### Finding the biaxial strain in the (11-20) plane that gives NbTe (NiAs type) a chosen volume per atom

The aim is to find the biaxial strain in the (11-20) plane at which NbTe (NiAs type) has a volume per atom of 22.906 Å³, to within 0.030 Å³. Each trial setting is calculated with PBEsol using VASP 6.6.1. Runs are available at -1, 0, +1 and +2 % and at no other settings.

The search opens with a run at 0 %, which gives 22.719 Å³. The value obtained so far is too low. Since stretching a crystal usually gives it more volume, the next run uses +2 %, which gives 23.049 Å³. At +1 %, the available setting closest to the linear estimate of +1.1 % from the last two runs, the result is 22.922 Å³. The run at +1 % gives 22.922 Å³, which meets the target of 22.906 Å³. The search took three runs.

Each of the runs above appears in the table below, in the order it was made.

```
strain (%)  volume per atom (Å³)
0                         22.719
2                         23.049
1                         22.922
```